Calculations with PBEsol in GPAW were used to find the share of P replaced by Sb at which Nb2Cd3P4 (P-43m) has a lattice parameter a of 5.885 Å, within 0.030 Å. Calculations are available only at 0, 25, 50, 75 and 100 %.

A first calculation at 75 % yielded 6.163 Å. The result exceeded the target. A second run at 100 % was needed to see which way to move, and it gave 6.332 Å.

The last two runs define a straight line that meets the target at roughly 34 %. The nearest setting we could use was 25 %, and it gave 5.905 Å. This meets the tolerance. In total, the search required three runs.